The task is to find the pressure that gives Pd4SiGe3 (P2_1/m) a volume per atom of 14.92 Å³ within 0.05 Å³. Each run is a PBEsol calculation in the unnamed code. The set of possible settings is fixed: 0, 3, 6, 9 and 12 GPa.

I started at 0 GPa, which gives 15.50 Å³.

So far the value is too high. The next setting follows from the fact that pressure lowers the volume per atom, which points to 6 GPa. Its result is 14.95 Å³.

That meets the target within the tolerance, and the search ends there.